This search finds the biaxial strain in the (0001) plane that gives SiGe2Sn (R3m) a density of 4.75 g/cm³, within 0.02 g/cm³. Each run is an r2SCAN calculation in VASP. No setting other than -3, -1.5, 0, +1.5 and +3 % can be run.

Starting at 0 %, the value is 4.87 g/cm³. So far the result is too high. Because stretching a crystal usually lowers its density, the search moves to +3 %. The result there is 4.64 g/cm³. Drawing a straight line through the last two points puts the target near +1.6 %. At +1.5 %, the nearest available setting, the value is 4.76 g/cm³. The value falls within the tolerance, and no further runs are needed.